Calculations with r2SCAN in VASP are used to find the thickness of a film with (11-20) faces at which the work function of Nb2MoCN2 (P-6m2) comes to 4.175 eV, to within 0.005 eV. The crystal structures had been relaxed with PBE beforehand. Calculations are available only at 4.4, 5.9, 7.4 and 8.9 Å.

Initially, a run is made at 5.9 Å. It returns 4.133 eV. The value lies below the target, but with only one point the direction in which to proceed is undetermined. A run at 7.4 Å gives 4.160 eV. The last step moved the value in the right direction but not far enough. The next run is at 8.9 Å, further along, and gives 4.172 eV. This is within the tolerance of the target, and the search ends here.

A complete list of the runs, in the order in which they were made, is given in the table below.

```json
[
  {"thickness (Å)": 5.9, "work function (eV)": 4.133},
  {"thickness (Å)": 7.4, "work function (eV)": 4.160},
  {"thickness (Å)": 8.9, "work function (eV)": 4.172}
]
```